Calculations with LDA, performed in SIESTA, are used to determine the pressure at which Ga2SeS (P-6m2) attains a lattice parameter c of 15.0970 Å, within 0.0300 Å. The admissible settings for a run are limited to 0, 1, 2 and 3 GPa.

The search begins at 0 GPa, where the result is 15.4781 Å. At this stage the result was too high. It is known that pressure usually shortens the lattice parameters. Accordingly, the search moved to 2 GPa, where the calculated value was 15.0830 Å. As this is within the tolerance of the target value, no further runs were made. The search required two runs. Interpolation between the runs places exactly 15.0970 Å at about 1.93 GPa.